The aim is to find the biaxial strain in the (001) plane at which Cs2Sn2I3Br3 (Pmmm) has an in-plane stress of 0.465 GPa, within 0.060 GPa. Each run is a PBE calculation in VASP. The search is limited to the settings -1.5, -0.75, +0.75 and +1.5 %, since runs are possible there and nowhere else.

The first setting is −1.5 %, and it gives −0.748 GPa.

The current result is too low, and more stretching needs more tensile stress. The search therefore continues with +0.75 %, which gives 0.324 GPa.

The target is still ahead in the same direction. The next run is at +1.5 %. It gives 0.616 GPa.

Among the available settings, none hits the target. The results for +0.75 % and +1.5 % bracket 0.465 GPa, and these two settings are neighbours. The better of them is +0.75 %, with 0.324 GPa. By linear interpolation, the target would be reached at roughly +1.11 %.